The aim is to find which of 14 crystals of space group P4/mmm that contain chlorine has a minimum direct gap of 5.5 eV, within 0.2 eV. The minimum direct gap is calculated for one candidate at a time with HSE06@PBE in GPAW. Before these calculations, the structures were relaxed with a different method, r2SCAN. The mean atomic mass is already known for each candidate and is listed in the table below.

| candidate | mean atomic mass (u) |
|---|---|
| CsPbICl2 | 107.58 |
| KNaCl2 | 33.25 |
| Tl2ICl | 142.78 |
| K2PdCl4 | 46.63 |
| NaAgCl2 | 50.44 |
| CsSnBrCl2 | 80.48 |
| In2ICl | 98.00 |
| Li6BrClO2 | 18.90 |
| K2ICl | 60.14 |
| TaClO2 | 62.10 |
| K2SnPbCl6 | 61.68 |
| K2PtCl4 | 59.30 |
| Cs2NaLaCl6 | 64.04 |
| Rb2ICl | 83.32 |

The choice was guided by earlier results for crystals of space group P4/mmm that contain chlorine, among which those with a higher mean atomic mass mostly have a smaller minimum direct gap. We start with Rb2ICl, which gives a minimum direct gap of 4.5 eV. The value lies below the target. The next candidate, Cs2NaLaCl6, has a lower mean atomic mass of 64.04 u and gives 5.4 eV. This crystal meets the target within the tolerance, which ended the search after two runs.